### Crystals that contain gallium: identification of a crystal with a specified band gap

Which of 9 crystals that contain gallium has a band gap of 2.571 eV, within 0.100 eV? The band gap is calculated with B3LYP in VASP 6.6.1, one candidate at a time. The crystal structures had been relaxed beforehand with r2SCAN. For every candidate the mean atomic mass is known beforehand. It is given below.

| candidate | structure | mean atomic mass (u) |
|---|---|---|
| SrGaSn | P6_3/mmc | 92.0 |
| AlGa3InAsP4 | Cm | 55.0 |
| Al2Ga3InN6 | P-4m2 | 38.5 |
| LiGa2CuSe4 | I-4 | 65.7 |
| ScGaO3 | R3m | 32.5 |
| AlGaIn2N4 | Aem2 | 47.8 |
| Ga3As2P | Imm2 | 65.0 |
| Ga7InSb8 | F-43m | 98.6 |
| YScGa4N6 | Cm | 41.4 |

Among crystals that contain gallium, earlier results indicate that a higher mean atomic mass mostly goes with a smaller band gap. The choice of candidates was guided by this. LiGa2CuSe4 is calculated first: 2.413 eV. Too low. Next is Ga3As2P, whose mean atomic mass is lower (65.0 u). Result: 2.003 eV. Departure from the rule of thumb at Ga3As2P: the result moved away from the target. More than the mean atomic mass is involved. The search is continued. Since the result is too low, AlGaIn2N4 follows, its mean atomic mass being lower at 47.8 u. It gives 2.479 eV. Result accepted: AlGaIn2N4, with 2.479 eV against a target of 2.571 eV, after three runs in all.